# Finding the pressure that gives AlAgSe2 (I-42d) a target minimum direct gap

At which pressure does the minimum direct gap of AlAgSe2 (I-42d) come to 1.160 eV, within 0.010 eV? We answer this with calculations using PBE in GPAW. We restrict the calculations to the settings 0, 1.5, 3 and 6 GPa, since the setup admits no others.

Starting at 0 GPa, we find 1.089 eV. With the first setting at the edge of the range and its value too low, the search has only one direction to go. It proceeds to 1.5 GPa, which gives 1.165 eV. The run at 1.5 GPa yields 1.165 eV, which lies within the tolerance. The search ends after two runs. Between the runs, linear interpolation puts the exact value of 1.160 eV near 1.40 GPa.